**Li2BeSiO4 (C222_1): biaxial strain in the (001) plane for a specified band gap**

Goal: a band gap of 8.441 eV for Li2BeSiO4 (C222_1), within 0.007 eV, set by biaxial strain in the (001) plane. All runs are PBE0@PBE calculations in GPAW 26.7.0. Geometries come from an earlier relaxation with PBEsol. Runs are possible only at -1.5, -1, -0.5 and 0 %.

The first run, at 0 %, gives 8.351 eV. The opening run at the end of the available range fell short of the target. With one side excluded, -0.5 % is tried next. It gives 8.396 eV. From a straight line through the last two points, the target lies near -1.00 %. At -1 %, the nearest setting, the result is 8.441 eV. This is close enough to 8.441 eV. The search is complete.